## Worked solution: a target mean nearest-neighbour distance among crystals that contain strontium

I search 8 crystals that contain strontium for a mean nearest-neighbour distance of 3.26 Å, allowing 0.04 Å. One candidate at a time, I compute the mean nearest-neighbour distance with PET-MAD-S 1.6 in UPET. I use the known mean atomic mass of the candidates, given in the following table.

| candidate | structure | mean atomic mass (u) |
|---|---|---|
| Sr2CaTi2O7 | I4mm | 35.25 |
| BaSrCd4P4 | C2/m | 79.85 |
| Sr2IN | R-3m | 79.04 |
| SrAg4TeC | R3m | 94.10 |
| SrCaHgSn | I-4m2 | 111.75 |
| Sr4H7F | P-43m | 31.38 |
| SrAg5 | P6/mmm | 104.50 |
| BaSrHf2O6 | Fm-3m | 67.79 |

In earlier results for crystals that contain strontium, the mean nearest-neighbour distance is mostly larger when the mean atomic mass is higher. This tells me which candidate to try. My first choice is SrAg4TeC, which gives 2.63 Å. The result is below the target. Next I try SrCaHgSn, whose mean atomic mass is higher (111.75 u), and obtain 3.39 Å. A linear estimate from the last two results gives a mean atomic mass of about 108.73 u. The closest remaining candidate is SrAg5 (104.50 u), which yields 2.91 Å. After three runs, the results and the rule that guided the search place the wanted crystal at a mean atomic mass between 104.50 u and 111.75 u. None of the candidates I have not yet tried has a mean atomic mass in that range, so the search ends without a match. The closest result I obtained was that of SrCaHgSn, at 3.39 Å.